We now use VASP and PBE to find out at what biaxial strain in the (100) plane the density of ZrTiO4 (Cmmm) comes to 4.91 g/cm³, allowing a tolerance of 0.01 g/cm³. We are limited to a fixed set of settings here, namely -2.4, -1.6, -0.8 and 0 %, so no other values can be chosen.

Starting at 0 %, we obtain 4.73 g/cm³. At the moment the value is too low. It helps to recall that stretching a crystal usually lowers its density. Following this, we choose −0.8 %, and the result is 4.79 g/cm³. Fitting a straight line to the last two runs puts the target at about −2.40 %. Running at the nearest available setting, −2.4 %, we obtain 4.91 g/cm³. This is near enough to 4.91 g/cm³, so we stop after three runs.